Here it is shown how the biaxial strain in the (100) plane can be found at which the mean nearest-neighbour distance of GaIn2SbAs2 (Cm) equals 2.5743 Å to within 0.0010 Å. Each run is a calculation with r2SCAN in VASP. It should be kept in mind that runs are possible at -0.8, 0, +0.8 and +1.6 % and at no other settings.

At 0 %, the first run gives 2.5663 Å.
A value that is too low has been obtained. As stretching a crystal usually moves its atoms apart, the next run is made at +0.8 %. This run yields 2.5737 Å.
The difference from the target, 2.5743 Å, is now within the tolerance, so the search can be ended.